## Band gap of Al3GaO6 (R3) as a function of strain along [0001] under uniaxial stress

At which strain along [0001] under uniaxial stress does the band gap of Al3GaO6 (R3) come to 4.74 eV, within 0.01 eV? The question is addressed by calculations with PBE+D3(BJ), carried out in CP2K. Before these calculations, all structures had been relaxed using PBEsol. Because the runs were restricted to 0, +1, +2 and +3 %, intermediate settings are not considered here.

The search begins at 0 %, where the result is 4.79 eV. Because the opening run at the extreme end of the range already produced a value above the target, the search could move in one direction only. At +2 % the result was 4.67 eV.

Drawing a straight line through the two most recent results puts the target near +0.8 %. The closest setting that can be used, +1 %, yields 4.74 eV. The result is close enough to the target value of 4.74 eV, so the search ends after three runs.